## Tuning the minimum direct gap of ZrHfSi2O8 (I-4m2) through the strain along [100] under uniaxial stress

To find the strain along [100] under uniaxial stress at which ZrHfSi2O8 (I-4m2) attains a minimum direct gap of 4.935 eV, within 0.010 eV, we performed a series of PBEsol calculations with SIESTA. Since runs are possible only at -1.2, 0, +1.2 and +2.4 %, the answer is restricted to these values.

The first calculation, at 0 %, gives 5.043 eV. With the value above the target and only one run available, we probed the dependence with a calculation at -1.2 %, which gives 5.115 eV. Since the change went the wrong way, the following run was placed on the opposite side, at +1.2 %. It gives 4.969 eV. The direction of the last step was correct, but its size was insufficient. A run further along, at +2.4 %, gives 4.899 eV. No available setting reached the target of 4.935 eV within the tolerance. Although it lies between the results for the adjacent settings +1.2 % and +2.4 %, both miss it, with +1.2 % coming closest at 4.969 eV. A straight line between the two results would reach the target at about +1.8 %.